Screening films with (010) faces that contain arsenic for a target ionisation energy

The question is which of 9 films with (010) faces that contain arsenic has an ionisation energy of 5.30 eV, within 0.02 eV. The ionisation energy is calculated with HSE06 in VASP, one candidate at a time. The crystal structures were relaxed beforehand with r2SCAN, not with the method used for these values. The band gap of every candidate is available from previous calculations, listed below.

```
candidate,crystal structure,film,band gap (eV)
In3Sb2As(010),Imm2,6.8 Å,0.943
RuAs4(010),P2_1/c,7.6 Å,0.416
Ga3In2As5(010),Cm,6.2 Å,0.989
Al4Sb2AsP(010),Cm,8.3 Å,1.591
Al3GaIn2As3P3(010),Cm,12.1 Å,1.856
GaIn4Sb3As2(010),Cm,4.4 Å,1.829
In5AsP3N(010),Imm2,6.1 Å,0.697
In3SbAsP(010),Cm,4.4 Å,2.201
GaIn3Sb2As2(010),Cm,11.0 Å,1.095
```

Earlier results for films with (010) faces that contain arsenic show that those with a larger band gap mostly have a higher ionisation energy. That is a useful guide when choosing the next candidate.

I started with RuAs4(010), which gives 5.06 eV. We are below the target, so I chose GaIn3Sb2As2(010), which has a larger band gap (1.095 eV). The calculation gives 5.07 eV. To bring the value up, the next candidate needs a larger band gap. That is GaIn4Sb3As2(010), with 1.829 eV, which gives 5.31 eV. With 5.31 eV, GaIn4Sb3As2(010) is close enough to 5.30 eV. The search needed three runs.